The aim is to find a crystal among 11 crystals that contain selenium whose shear modulus is 20.2 GPa, accurate to 0.5 GPa. Candidates are run one at a time with r2SCAN+rVV10 in VASP. The table below lists the volume per atom for each candidate, taken from earlier calculations.

| candidate | structure | volume per atom (Å³) |
|---|---|---|
| Al4Se3S | P3m1 | 24.183 |
| Mg2SeS | P-4m2 | 24.126 |
| SnSe | Pnma | 27.157 |
| GeSnTeSe | Pm | 27.941 |
| MoTeSe | R3m | 23.070 |
| ZrSe2 | CdI2 type | 25.677 |
| HfSnSe4 | P-3m1 | 25.858 |
| ScSe | NiAs type | 20.532 |
| ZrHfSn2Se4S4 | C2/m | 24.511 |
| CdSe | wurtzite | 28.611 |
| HfSnSe2S2 | P2/m | 24.397 |

The choice is guided by earlier results for crystals that contain selenium, in which candidates with a larger volume per atom mostly have a lower shear modulus.

We start with ZrHfSn2Se4S4, which gives 19.4 GPa. The result is too low. Choosing a smaller volume per atom, we take HfSnSe2S2, whose volume per atom is 24.397 Å³, and get 19.9 GPa. This is the crystal we were looking for, so the search ends here.